Crystals of space group Amm2: selection by effective electron mass

Candidates: 12 crystals of space group Amm2. Target effective electron mass 0.75 mₑ ± 0.05 mₑ. One calculation per candidate, PBEsol, VASP. Minimum direct gap for each candidate, from earlier calculations:

```
candidate    minimum direct gap (eV)
Sr3MgHF7                         4.4
GePN3                            1.1
CaZn3O4                          1.2
Zn3HgTe4                         0.5
GaIn3P4                          0.5
CaHf2SnO6                        3.0
Ba3SrSn2O8                       2.8
AlGaIn2AsP3                      0.7
KYTi2O6                          2.7
TaSn2BiO6                        2.1
Sr2ZrGeO6                        2.7
NaAgCl2                          2.0
```

For crystals of space group Amm2, earlier results give a trend: where the minimum direct gap is larger, the effective electron mass is mostly larger. The choice of candidates follows this. Start with GePN3: 0.44 mₑ. Below target, so larger minimum direct gap next: NaAgCl2, minimum direct gap 2.0 eV, gives 0.30 mₑ. Against the heuristic: NaAgCl2 is further from the target. Minimum direct gap is not all that counts. Continuing. To bring the result up, CaHf2SnO6 is calculated next, with a larger minimum direct gap of 3.0 eV. It gives 0.77 mₑ. That meets the target of 0.75 mₑ, so this crystal is the one looked for. Stopped after three runs.